### Finding the share of Ti replaced by Zr that gives Hf4Ti3IrSi8 (Pm) a target lattice parameter c

We ask at which share of Ti replaced by Zr the lattice parameter c of Hf4Ti3IrSi8 (Pm) reaches 10.32 Å, within 0.01 Å. We answer this with PBEsol calculations in the unnamed plane-wave code. Calculations are available only at 0, 33.3, 66.7 and 100 %.

At 66.7 %, the first calculation yields 10.27 Å. The first value is too low. To learn which way to move, we run at 0 %. This gives 10.13 Å.

We draw a straight line through the last two results. It reaches the target at about 91 %. At 100 %, the nearest option, we obtain 10.32 Å. This agrees with the target within the tolerance, and the search ends.